Sought: which of 15 crystals that contain lutetium has a band gap of 5.5 eV, within 0.2 eV. The band gap is calculated with HSEsol in VASP, one candidate at a time. A separate PBEsol relaxation preceded these calculations. For guidance, the already known mean atomic mass of every candidate is tabulated below.

| candidate | structure | mean atomic mass (u) |
|---|---|---|
| Lu2MgS4 | spinel | 71.78 |
| Lu2O3 | P-3m1 | 79.59 |
| LuYO3 | Pnma | 62.37 |
| LuGaO3 | R-3 | 58.54 |
| Lu2HgS4 | spinel | 96.97 |
| LuCuS2 | P3m1 | 75.66 |
| LuPO4 | I4_1/amd | 44.99 |
| La3Lu4YO12 | Pm | 69.88 |
| LaLuO3 | Pnma | 72.38 |
| LuIn2BiO6 | P-3m1 | 70.96 |
| LuBO3 | R-3c | 46.76 |
| LuGaO3 | R3c | 58.54 |
| La2LuScO6 | Pm | 59.37 |
| Lu3Si2F | P-4m2 | 100.01 |
| LuV2BiO8 | I-4 | 51.15 |

Among crystals that contain lutetium, a higher mean atomic mass has mostly gone with a smaller band gap in earlier results. The choice is guided by this. The first candidate is Lu3Si2F, with a band gap of 0.0 eV. Too low. Next comes LuYO3, whose mean atomic mass is lower (62.37 u). Result: 6.1 eV. The last two results, joined by a straight line, point to a mean atomic mass of about 66.07 u. Nearest among those left is La3Lu4YO12 (69.88 u), which gives 6.3 eV. The rule of thumb fails for La3Lu4YO12: its result lies further from the target. The mean atomic mass therefore does not decide alone. More candidates follow. To bring the result down, LaLuO3 is calculated next, with a higher mean atomic mass of 72.38 u. It gives 6.3 eV. Too high. Next comes Lu2O3, whose mean atomic mass is higher (79.59 u). Result: 5.5 eV. This crystal matches the target, so the search is stopped. Total: five runs.